The search covers 13 oxygen-doped crystals and stops at one whose change in volume per atom is 0.44 %, within 0.07 %. Calculations use PBEsol in Quantum ESPRESSO, one candidate per run.

For each candidate, the distance to the site's neighbours is already known from earlier calculations:

```
candidate  crystal structure                                                                 defect  mean distance to neighbours (Å)
BN               zinc blende                                              O-doped, cell of 54 atoms                             1.65
GaInN2                   R3m                                              O-doped, cell of 28 atoms                             2.12
InN                   Cmc2_1  O-doped, −2.25% biaxial strain in the (11-20) plane, cell of 32 atoms                             2.20
AlBN2                  P-4m2                                              O-doped, cell of 32 atoms                             1.90
Ta2N               CdI2 type                                              O-doped, cell of 27 atoms                             2.22
Y2Sc3N5                 C2/m                                              O-doped, cell of 30 atoms                             2.36
CrMo3CN3                P3m1                                              O-doped, cell of 32 atoms                             2.21
Y2Sc2AlN5                R3m                                              O-doped, cell of 30 atoms                             2.38
Al2GaN3               I4/mmm                                              O-doped, cell of 30 atoms                             2.13
Ga3InN4                 P3m1                                              O-doped, cell of 32 atoms                             2.10
Sc4AlN5                 R-3m                                              O-doped, cell of 40 atoms                             2.24
ScN                rock salt                                              O-doped, cell of 32 atoms                             2.26
Cs3BrCl2               P-3m1                                              O-doped, cell of 24 atoms                             3.26
```

The choice of candidate follows a trend from earlier results for oxygen-doped crystals: where the distance to the site's neighbours is larger, the change in volume per atom is mostly smaller. Calculation of O-doped Y2Sc3N5 comes first and gives -0.52 %. The result is too low, so the next candidate has a smaller distance to the site's neighbours: O-doped GaInN2, with 2.12 Å. It gives 0.66 %. The linear estimate from the last two results is a distance to the site's neighbours of about 2.16 Å. The closest remaining candidate is O-doped Al2GaN3, with 2.13 Å. It gives 1.88 %. The result for O-doped Al2GaN3 moved away from the target, against the rule of thumb, so distance to the site's neighbours is not all that counts. The search continues. With the value too high, O-doped ScN follows, with a larger distance to the site's neighbours of 2.26 Å. It yields -0.36 %. Drawing a straight line through the last two results places the target near a distance to the site's neighbours of 2.21 Å. Next is O-doped CrMo3CN3 (2.21 Å), which gives 0.01 %. The result lies below the target. Next is O-doped InN, whose distance to the site's neighbours of 2.20 Å is smaller, and the calculation gives 0.41 %. This crystal is the one that was looked for, and the search ends after six runs.